### Search over strain along [001] under uniaxial stress for a prescribed minimum direct gap of Si2GeO6 (C222)

This section describes a search for the strain along [001] under uniaxial stress at which the calculated minimum direct gap of Si2GeO6 (C222) equals 7.80 eV within 0.01 eV. All runs used GLLB-SC as implemented in GPAW. Structural relaxation had been carried out with PBEsol before the present calculations. Runs are available at -0.8, 0, +0.8 and +1.6 % and at no other settings.

The initial setting of 0 % results in 7.77 eV. As the result lies below the target and one point alone does not show which way to proceed, we tried +1.6 % next, obtaining 7.69 eV.

A straight line through the last two runs reaches the target at about −0.60 %. The nearest available setting is −0.8 %, which gives 7.80 eV. With the target of 7.80 eV now matched within the tolerance, the search ends after three runs.